Calculations with PET-OMat-S, run in UPET 0.3.1, are used here to find the pressure that brings the density of TiWO5 (I4mm) to 4.93 g/cm³ within 0.04 g/cm³. The search is confined to 0, 5, 10 and 20 GPa, as these are the only settings at which runs can be made.

The search opens at 0 GPa, with a result of 4.10 g/cm³. The result so far is too low, and physics points the way: pressure raises the density. Moving accordingly to 10 GPa gives 4.49 g/cm³. A linear estimate puts the target at about 21.3 GPa. With 20 GPa as the closest available setting, the calculation returns 4.92 g/cm³. That is within the tolerance, so the search ends after three runs.